# Search for a specified band gap among crystals that contain sulfur

The objective is to find, among 13 crystals that contain sulfur, a crystal whose band gap is 2.4 eV within 0.1 eV. Each candidate is calculated separately with HSE06 in VASP 6.6.1. The crystal structures used here had previously been relaxed with r2SCAN. The mean atomic mass of each candidate is already known and is listed below.

```
candidate           mean atomic mass (u)
CuBiS2 (I-42d)                     84.16
La2ZrS2N2 (P-6m2)                  65.88
Ba3P2S8 (P-3m1)                    56.19
Ga2CuSbS2 (I-4m2)                  64.81
AlGaW2S8 (Cm)                      60.07
TiP2S6 (Fdd2)                      33.58
Hg4Se3S (P3m1)                    133.92
Hg3SeS2 (Imm2)                    124.14
Sn6Te2SeS3 (C2/m)                  95.22
Mg6SeS5 (P-62m)                    32.09
ZnAg2SiS4 (Pmn2_1)                 54.68
LiBS2 (I-42d)                      20.47
MgZnSeS (R3m)                      50.18
```

Within crystals that contain sulfur, earlier results show a smaller band gap for most of those with a higher mean atomic mass. This serves as a guide in choosing among the candidates. For AlGaW2S8, the first candidate, the calculated band gap is 0.5 eV. With the result too low, a candidate with a lower mean atomic mass is selected, namely LiBS2 at 20.47 u. It yields 3.4 eV. A straight line through the last two results puts the target at a mean atomic mass of about 34.13 u. Of the remaining candidates, TiP2S6 comes nearest (33.58 u), and it gives 2.4 eV. The search is therefore complete, with this crystal as the result after three runs.